We want the biaxial strain in its plane at which MoO3 (single layer) has an ionisation energy of 8.383 eV, within 0.009 eV. The calculations for this are done with PBE in SIESTA. The available settings are -1.6, -0.8, 0, +0.8 and +1.6 %, and runs can only be done at these values.

The calculation at +0.8 % comes first and gives 8.356 eV. That is too low, and one run alone does not tell us which way to go, so we make a second run at 0 %. It gives 8.299 eV.

Moving in this direction made things worse, so next we try +1.6 %, on the other side, and get 8.402 eV. No setting hits the target of 8.383 eV. It falls between the results for +0.8 % and +1.6 %, which sit next to each other, yet both miss by more than the tolerance. The nearest result comes from +1.6 %: 8.402 eV. Drawing a straight line between the two gives an estimate of about +1.27 %.